Among 14 crystals of space group P4/nmm, a crystal is sought whose formation energy is -2.15 eV/atom, within 0.09 eV/atom. Each candidate is calculated in turn with PBE+U, using VASP. The following table lists the mean atomic mass of each candidate, which is already known.

```
candidate  mean atomic mass (u)
Sr2MnO3F                  42.45
GdMnAgO4                  54.86
EuIr2SiGe                127.42
CsRbMn2F8                 40.02
GdPt2Sn2                 156.97
CsRbV2F8                  39.35
EuAu3Si                  154.19
LiFe2BiO4                 48.95
VTl2SiO5                  63.09
Ca2MnO3F                  28.87
Ba2MnO3F                  56.66
NaLaMnO4                  40.12
GdRhSb2                  125.92
Ca2FeO3F                  29.00
```

Among crystals of space group P4/nmm, a higher mean atomic mass has in earlier results mostly gone with a higher formation energy. The search makes use of this.

First, EuAu3Si is calculated, giving -0.57 eV/atom.

The value lies above the target. The next candidate has a lower mean atomic mass: VTl2SiO5, at 63.09 u, which gives -2.15 eV/atom.

With the target at -2.15 eV/atom, this result is close enough, and the search concludes with this crystal.